Finding the strain along [110] under uniaxial stress that gives Cu3Au5 (I4/mmm) the wanted mean nearest-neighbour distance

Our question is this: which strain along [110] under uniaxial stress brings the mean nearest-neighbour distance of Cu3Au5 (I4/mmm) to 2.7481 Å, to within 0.0006 Å? To find out, we run calculations with PBEsol in VASP. Only the settings -2.4, -1.6, -0.8 and 0 % can be used for the runs, so we have to pick from this list.

We start at −1.6 % and get 2.7440 Å. Our result is too low, so we need to move the setting. We know that stretching a crystal usually moves its atoms apart. That points us to −0.8 %, which gives 2.7480 Å. Good, that lies within the tolerance of the target value. The search ends here.